# Tuning the minimum direct gap of Li2TaNbO6 (R3) through the biaxial strain in the (0001) plane

To see where the minimum direct gap of Li2TaNbO6 (R3) comes to 3.628 eV within 0.006 eV, I varied the biaxial strain in the (0001) plane and calculated each case with PBE in CP2K 2026.2. Before these calculations I had relaxed the crystal structures with PBEsol. Runs are possible only at -2, -1, 0, +1 and +2 %.

The first calculation was at 0 %. It came out at 3.577 eV.

Since the value was too low and one run says nothing about the direction, I checked +2 % too and found 3.508 eV.

The last step went the wrong way, so I tried -1 % on the other side. It gave 3.604 eV.

A straight line through the last two runs reaches the target at about -1.8 %. The nearest setting I could use was -2 %, and it gave 3.625 eV.

Close enough to the target, so I stopped here.